The goal is to find, among 10 crystals that contain barium, one with a band gap of 1.79 eV ± 0.10 eV. Each candidate is calculated with PBE in CP2K. Before these calculations, all structures had been relaxed with PBEsol.

For all candidates, the mean atomic mass is known in advance:

```
candidate   structure  mean atomic mass (u)
Ba2TiTaO6      P4/mmm                 59.95
BaNbMnBi2       I-4m2                140.63
BaPd2TeC         P4mm                 97.96
BaSrTi2O6        P4mm                 41.67
BaSrCdO3         Imm2                 64.23
BaSrTiNbO6       P4mm                 46.17
BaSr2PbHF7         Pm                 54.48
BaTiB2O6          R-3                 30.28
BaZrGa2O6         R32                 46.40
Ba2TaInO6      P4/mmm                 66.64
```

Earlier results for crystals that contain barium show that those with a higher mean atomic mass mostly have a smaller band gap. This guides the choice of the next candidate. For Ba2TiTaO6, the first candidate, the calculated band gap is 0.00 eV. Below the target, so the search turns to a lower mean atomic mass. BaTiB2O6, at 30.28 u, yields 2.52 eV. From a linear estimate, the target lies at a mean atomic mass of about 38.87 u. Among the candidates left, BaSrTi2O6 is closest with 41.67 u, giving 1.85 eV. It is the crystal that was looked for, found after three runs.